## A target work function among films with (010) faces

This search runs through 11 films with (010) faces, one calculation at a time, until one has a work function of 3.77 eV, within 0.05 eV. All calculations use PBEsol in GPAW 26.7.0.

Here is the mean nearest-neighbour distance for each candidate, as found in earlier calculations.

<table>
<tr><th>candidate</th><th>crystal structure</th><th>film</th><th>mean nearest-neighbour distance (Å)</th></tr>
<tr><td>AlMo3(010)</td><td>Immm</td><td>8.8 Å</td><td>2.619</td></tr>
<tr><td>Nb5Mn3Cr2(010)</td><td>–</td><td>11 Å, Cr at the surface</td><td>2.521</td></tr>
<tr><td>Ta2S5(010)</td><td>Pmmn</td><td>15.0 Å</td><td>2.267</td></tr>
<tr><td>WMoSi3Ge(010)</td><td>Amm2</td><td>9.1 Å</td><td>2.535</td></tr>
<tr><td>HfPdSi(010)</td><td>Pnma</td><td>5.8 Å</td><td>2.526</td></tr>
<tr><td>Mn2Fe3Co5(010)</td><td>–</td><td>10 Å, Mn at the surface</td><td>2.389</td></tr>
<tr><td>Ba2SiGe(010)</td><td>Amm2</td><td>5.0 Å</td><td>2.827</td></tr>
<tr><td>Fe2SiGe(010)</td><td>Pmn2_1</td><td>5.5 Å</td><td>2.373</td></tr>
<tr><td>TiAl2(010)</td><td>Pmmn</td><td>3.7 Å</td><td>2.674</td></tr>
<tr><td>ReW3(010)</td><td>Immm</td><td>8.9 Å</td><td>2.656</td></tr>
<tr><td>HfTiGe2(010)</td><td>Amm2</td><td>3.8 Å</td><td>2.664</td></tr>
</table>

Earlier results for films with (010) faces show that those with a larger mean nearest-neighbour distance mostly have a smaller work function. This trend guides the choice among the candidates.

Starting with Ta2S5(010), we find a work function of 5.37 eV. Too high, so we move to a larger mean nearest-neighbour distance. The choice is AlMo3(010), whose mean nearest-neighbour distance is 2.619 Å, and its result is 4.83 eV. The last result lies above the target, which calls for a larger mean nearest-neighbour distance. The candidate Ba2SiGe(010), at 2.827 Å, yields 2.29 eV. A straight line through the last two results puts the target at a mean nearest-neighbour distance of about 2.706 Å. Of the candidates left, TiAl2(010) comes nearest (2.674 Å), and it gives 3.85 eV. That is where the search ends without a match. Judging by the results so far and the rule that guided the search, the crystal we are after should have a mean nearest-neighbour distance between 2.674 Å and 2.827 Å, yet none of the candidates not yet tried falls in that range. The closest result, 3.85 eV, came from TiAl2(010).